This search looks through 12 films that contain phosphorus for an electron affinity of 4.11 eV, within 0.03 eV. I ran HSE06@PBE calculations in GPAW for one candidate after another. Structural relaxation was done separately, with r2SCAN, before these runs. The band gap of each candidate is known from earlier calculations and is listed below.

| candidate | crystal structure | film | band gap (eV) |
|---|---|---|---|
| Ga3Sb2P(100) | Imm2 | 8.3 Å | 1.4 |
| GaP(110) | zinc blende | 13.6 Å | 1.6 |
| Al2GaAs2P(010) | Imm2 | 11.9 Å | 1.8 |
| Ga2InAsP2(010) | Cm | 4.0 Å | 2.5 |
| AlGa3As2P2(010) | Cm | 7.9 Å | 1.8 |
| Al2In3As3P2(010) | Cm | 8.3 Å | 1.9 |
| Al2AsP(110) | Pmn2_1 | 10.2 Å | 2.4 |
| Cd2PI(11-20) | P3m1 | 8.7 Å | 2.1 |
| Ga5As4P(100) | Imm2 | 4.0 Å | 2.3 |
| Ga3InAs2P2(010) | Cm | 4.0 Å | 2.4 |
| CaZn2P2(10-11) | P-3m1 | 6.1 Å | 1.8 |
| AlGaInP3(010) | Cm | 5.9 Å | 1.3 |

Earlier results for films that contain phosphorus show that those with a larger band gap mostly have a smaller electron affinity. I use this to guide the choice. My first calculation was for Ga3InAs2P2(010). It gave 3.38 eV. To bring the value up, I picked GaP(110), with a smaller band gap (1.6 eV), and got 4.10 eV. This is the crystal the search was meant to find, and no further candidates need checking.